For AlGaBN3 (Cm), the pressure is sought at which the lattice parameter c comes to 8.5569 Å, with a tolerance of 0.0100 Å. The runs are r2SCAN+D3(BJ) calculations performed in VASP 6.6.1. The set of settings at which runs are possible is limited to 0, 4, 8 and 16 GPa.

The initial run is made at 16 GPa and yields 8.3944 Å. The current value is too low. It is known that pressure usually shortens the lattice parameters. The search therefore moves to 4 GPa, which yields 8.6204 Å. The straight line through the two most recent results meets the target at roughly 7.4 GPa. At 8 GPa, the nearest setting that can be used, the calculation gives 8.5515 Å. The result is within the tolerance, so the search is complete after three runs.